Which of 14 point defects in crystals that contain sulfur has a change in volume per atom of 1.348 %, within 0.200 %? We calculate the change in volume per atom one candidate at a time with r2SCAN+D3(BJ) in GPAW. The table below lists the distance to the site's neighbours for each candidate, taken from earlier calculations.

```json
[
  {"candidate": "HfSeS", "crystal structure": "P-3m1", "defect": "I-doped, cell of 24 atoms", "mean distance to neighbours (Å)": 2.9444},
  {"candidate": "Mo4Se5S3", "crystal structure": "P3m1", "defect": "Nb-doped, cell of 36 atoms", "mean distance to neighbours (Å)": 2.5011},
  {"candidate": "Sn2Se3S", "crystal structure": "Pc", "defect": "12.5% Sb", "mean distance to neighbours (Å)": 2.7138},
  {"candidate": "W2TeSeS2", "crystal structure": "P3m1", "defect": "Nb-doped, cell of 24 atoms", "mean distance to neighbours (Å)": 2.5862},
  {"candidate": "Mo2Se3S", "crystal structure": "P3m1", "defect": "Sb-doped, cell of 24 atoms", "mean distance to neighbours (Å)": 2.7511},
  {"candidate": "Ga4Se3S", "crystal structure": "Pm", "defect": "Br-doped, cell of 32 atoms", "mean distance to neighbours (Å)": 2.6365},
  {"candidate": "TaWSe2S2", "crystal structure": "P3m1", "defect": "25% P", "mean distance to neighbours (Å)": 2.2985},
  {"candidate": "HfWS4", "crystal structure": "P-6m2", "defect": "25% P", "mean distance to neighbours (Å)": 2.7118},
  {"candidate": "WSnSeS3", "crystal structure": "P3m1", "defect": "P-doped, cell of 24 atoms", "mean distance to neighbours (Å)": 2.4384},
  {"candidate": "Mo2TeS3", "crystal structure": "P3m1", "defect": "Re-doped, cell of 24 atoms", "mean distance to neighbours (Å)": 2.3894},
  {"candidate": "WMoSe2S2", "crystal structure": "P3m1", "defect": "25% Sb", "mean distance to neighbours (Å)": 2.8698},
  {"candidate": "Al4Se3S", "crystal structure": "P3m1", "defect": "Cd-doped, cell of 32 atoms", "mean distance to neighbours (Å)": 2.6098},
  {"candidate": "HfTeS", "crystal structure": "P3m1", "defect": "I-doped, cell of 27 atoms", "mean distance to neighbours (Å)": 2.9604},
  {"candidate": "GaS", "crystal structure": "P6_3/mmc", "defect": "Se-doped, cell of 32 atoms", "mean distance to neighbours (Å)": 2.4299}
]
```

To pick the next candidate, it helps that in earlier results for point defects in crystals that contain sulfur, those with a larger distance to the site's neighbours mostly had a larger change in volume per atom.

The first candidate is Se-doped GaS, and its change in volume per atom comes out as 0.891 %. Too low a value calls for a larger distance to the site's neighbours. The candidate Nb-doped Mo4Se5S3, with 2.5011 Å, is calculated next and gives 0.461 %. The step to Nb-doped Mo4Se5S3 went against expectations and away from the target. The distance to the site's neighbours alone does not decide the outcome, and we continue from here. Because the last value is too low, the next candidate should have a larger distance to the site's neighbours. Cd-doped Al4Se3S, at 2.6098 Å, is chosen and yields 0.297 %. This time the rule of thumb did not hold: Cd-doped Al4Se3S took us further from the target. So the distance to the site's neighbours is not all that matters here. The search goes on. Since the value is too low, the search moves to Sb-doped Mo2Se3S, whose distance to the site's neighbours is larger at 2.7511 Å. Its result is 1.220 %. So this is the one, and no further candidates need checking.